# Looking through crystals of three elements for a given shear modulus

Of 10 crystals of three elements, I want the one whose shear modulus is 25.4 GPa, within 2.0 GPa. Calculations with SevenNet-0 in SevenNet 0.13.0 are done for one candidate at a time. Earlier calculations provide the mean nearest-neighbour distance for all candidates, listed here.

```
candidate         structure  mean nearest-neighbour distance (Å)
Fe3Ni2Pt               Cmmm                                 2.47
Ti6AlN7                C2/m                                 2.08
AlMoB3                   Cm                                 2.02
Be4CdS5               I-4m2                                 2.17
Zr2SeN               P4/mmm                                 2.52
NbW2Mo                 P2/m                                 2.75
YInN2                  C2/m                                 2.37
MnCoB2               Pmn2_1                                 1.95
MnNi2Sb            P6_3/mmc                                 2.53
CaSnO3     cubic perovskite                                 2.20
```

Among crystals of three elements, the mean nearest-neighbour distance and the shear modulus have mostly moved in opposite directions in earlier results: where the mean nearest-neighbour distance is larger, the shear modulus is usually lower. The search uses this as a guide.

The calculation for MnCoB2, the first candidate, gives 75.9 GPa.

Since the value is too high, a larger mean nearest-neighbour distance is needed. YInN2 has 2.37 Å and gives 72.1 GPa.

Too high, so I pick MnNi2Sb, whose mean nearest-neighbour distance is larger at 2.53 Å. Its result is 4.9 GPa.

A straight line through the last two results puts the target at a mean nearest-neighbour distance of about 2.48 Å. Of those left, Fe3Ni2Pt comes nearest (2.47 Å). It gives 53.1 GPa.

The last two results, on a straight line, call for a mean nearest-neighbour distance near 2.50 Å. Zr2SeN comes closest with 2.52 Å and gives 49.2 GPa.

Summary after five runs: the search found no crystal. With 25.4 GPa as the target, the search rule and the results in hand place the wanted mean nearest-neighbour distance between 2.52 Å and 2.53 Å, and no remaining candidate has a value there. The closest result was 4.9 GPa, for MnNi2Sb.